Pressure as a control on the band gap of MgCd2Sn3O6 (P4mm)

At which pressure would the band gap of MgCd2Sn3O6 (P4mm) come to 0.60 eV, within 0.01 eV? We answered this with HSE06@PBE runs in GPAW 26.7.0. The structures had been relaxed beforehand with PBE+D3(BJ). The search was limited to the settings for which runs were possible, namely 0, 1.5, 3 and 4.5 GPa.

We started at 1.5 GPa, which gave 0.74 eV. As the value was too high and the direction unclear, we made a second run at 3 GPa. The result was 0.65 eV. A straight line through the last two runs reached the target at about 3.8 GPa. The nearest available setting was 4.5 GPa, which gave 0.60 eV. This met the target of 0.60 eV within the tolerance after three runs in total.

All runs are collected in the following table in the order they were carried out.

| pressure (GPa) | band gap (eV) |
|---|---|
| 1.5 | 0.74 |
| 3 | 0.65 |
| 4.5 | 0.60 |